We seek the biaxial strain in the (001) plane for which the calculated density of SiSn (Pmma) equals 4.44 g/cm³ within 0.01 g/cm³. All runs use GFN1-xTB in tblite. The setting can take only the values 0, +1.2, +2.4 and +3.6 %, and each run uses one of these.

We begin at 0 %, which yields 4.54 g/cm³. The value so far is too high. Since stretching a crystal usually lowers its density, the next setting is +1.2 %, which gives 4.50 g/cm³. The change was in the right direction but too small. Going on to +3.6 % gives 4.44 g/cm³. Since this value is within the tolerance, no further run is needed. In total, the search took three runs.

The following table gives the runs in the sequence in which they were carried out.

```
strain (%)  density (g/cm³)
0                      4.54
1.2                    4.50
3.6                    4.44
```